# Matching a wanted effective electron mass within crystals of three elements

Among 10 crystals of three elements, we are looking for an effective electron mass of 0.83 mₑ, within 0.03 mₑ, calculating one candidate after another with vdW-DF-C09 in SIESTA 5.4.2. Before these calculations, we relaxed all structures with PBE.

Earlier calculations already give the band gap of each candidate, listed below.

```
candidate,structure,band gap (eV)
AlGaO3,Cm,2.859
Hf3TiS8,P-4m2,0.330
Ga5As3P2,I-4m2,0.609
YNbO4,Cmmm,2.096
MgZn3O4,P3m1,1.166
MgCr2O4,Cmcm,1.377
Ga3InO6,Cm,1.168
AlGaS3,C2/m,1.354
ZrHf3S8,P-4m2,0.605
Mg3CdO4,C2/m,2.193
```

In earlier results for crystals of three elements, those with a larger band gap have tended to show a larger effective electron mass, and we use that to choose the next candidate.

The search opens with MgZn3O4. Its effective electron mass is 0.20 mₑ. Too low. Going to a larger band gap, we tried YNbO4 (2.096 eV) and got 0.83 mₑ. So this is the crystal we were looking for, and the search ends after two runs.